### Screening crystals that contain silicon for a given volume per atom

The task is to find, among 10 crystals that contain silicon, a crystal with a volume per atom of 13.247 Å³, within 0.200 Å³. We calculate the volume per atom for one candidate after another, with PBEsol in GPAW 26.7.0.

Each candidate comes with a known mean atomic mass, listed here.

| candidate | structure | mean atomic mass (u) |
|---|---|---|
| LaNi2Si | R-3m | 71.1 |
| Mo2SiGe3 | Pm | 73.0 |
| Ni3Si5P | P3m1 | 38.6 |
| Co2SiGe | P2_1 | 54.6 |
| Si2GeC3 | C2/m | 27.5 |
| NiRuSi4 | P4/nmm | 45.4 |
| Ta2WSi3 | Cmcm | 105.0 |
| Au2Si | P6_3/mmc | 140.7 |
| Ti3Ni3SiGe2 | P-6 | 54.8 |
| SiN2 | Pa-3 | 18.7 |

To choose among the candidates, we use a trend seen in earlier results for crystals that contain silicon: those with a higher mean atomic mass mostly show a larger volume per atom.

Our starting candidate is Mo2SiGe3. Its volume per atom turns out to be 15.101 Å³.

That lies above the target, so we look for a lower mean atomic mass. The choice is Co2SiGe, whose mean atomic mass is 54.6 u, and the result is 11.306 Å³.

The last two results give a linear estimate. The target should lie at a mean atomic mass of about 64.0 u. Among those left, LaNi2Si is closest at 71.1 u. It yields 16.998 Å³.

From a linear estimate based on the last two runs, the target should lie at a mean atomic mass near 60.2 u. The closest candidate left is Ti3Ni3SiGe2, with 54.8 u. Its result is 13.302 Å³.

That matches the target of 13.247 Å³, so this is the crystal we wanted, and the search is complete after four runs.